Tuning the density of AlGa3O6 (Cm) by biaxial strain in the (010) plane

Using Quantum ESPRESSO with PBEsol, we change the biaxial strain in the (010) plane for AlGa3O6 (Cm) until its density lies within 0.010 g/cm³ of 5.464 g/cm³. You can run the calculation at -1, 0, +1 and +2 %, but at no other setting.

A first calculation at +2 % yields 5.231 g/cm³. The value so far is too low. Since stretching a crystal usually lowers its density, the next setting is +1 %, which gives 5.309 g/cm³. A straight line through the last two runs reaches the target near -1.0 %. The nearest available setting is -1 %, which gives 5.464 g/cm³. The result is close enough to 5.464 g/cm³, and the search ends here.